The question was at which pressure the mean nearest-neighbour distance of Ge8Se5S3 (C2/m) would come to 2.7282 Å, with a tolerance of 0.0010 Å. Calculations with r2SCAN in VASP were used to answer it. Runs could be carried out only at 0, 0.5, 1 and 1.5 GPa.

We started at 0.5 GPa, which gave 2.7354 Å. The result was too high, and it is known that pressure usually brings the atoms closer together. The search therefore moved to 1 GPa, which gave 2.7287 Å. This met the requirement, and no further runs were made.